The search seeks, among 13 crystals of the CsCl type that contain osmium, one with a volume per atom of 17.0 Å³ to within 0.5 Å³, calculating each candidate in turn with PBE in the unnamed code.

The candidates, with their known mean atomic mass:

```
candidate  mean atomic mass (u)
RhOs                        147
YbOs                        182
OsSi                        109
OsCl                        113
CdOs                        151
OsTe                        159
BaOs                        164
SrOs                        139
CsOs                        162
HgOs                        195
EuOs                        171
OsO                         103
PdOs                        148
```

The choice is guided by earlier results for crystals of the CsCl type that contain osmium, in which the volume per atom is mostly larger where the mean atomic mass is higher.

The first calculation, of PdOs, yields 14.9 Å³. To raise the result, OsTe, with a higher mean atomic mass of 159 u, is calculated next: 18.6 Å³. The last two results, joined by a straight line, point to a mean atomic mass near 154 u. Among those left, CdOs at 151 u is closest, and it gives 16.8 Å³. It is thus the crystal sought, found after three runs.